To identify a crystal with a longitudinal speed of sound of 5.455 km/s (tolerance 0.100 km/s) among 11 crystals that contain molybdenum, candidates were calculated sequentially with MACE-MPA-0 in MACE.

Values of volume per atom for each candidate, from earlier calculations, are listed below.

| candidate | volume per atom (Å³) |
|---|---|
| Ti2MoN3 (P-3m1) | 9.79 |
| Co2WMo (Cmmm) | 13.02 |
| Ni2RuMo (Pmmm) | 12.91 |
| CuPtRuMo9 (P4mm) | 15.28 |
| TiCu2AgMo (I4mm) | 14.91 |
| Re3MoO12 (Im-3m) | 13.80 |
| CsScWMoO8 (P3m1) | 21.68 |
| RuMoSi4 (Cmme) | 13.12 |
| NbW2Mo3 (Amm2) | 16.18 |
| Ti2MoN3 (Immm) | 9.69 |
| NiMo2 (I4/mcm) | 13.88 |

Earlier results show that longitudinal speeds of sound of crystals that contain molybdenum mostly fall as their volumes per atom rise. The choice of candidates follows this. The search starts with CuPtRuMo9, which gives 4.973 km/s. The result falls short of the target. The next candidate has a smaller volume per atom: NiMo2 (13.88 Å³), which gives 5.447 km/s. This is the required crystal. The search is complete after two runs.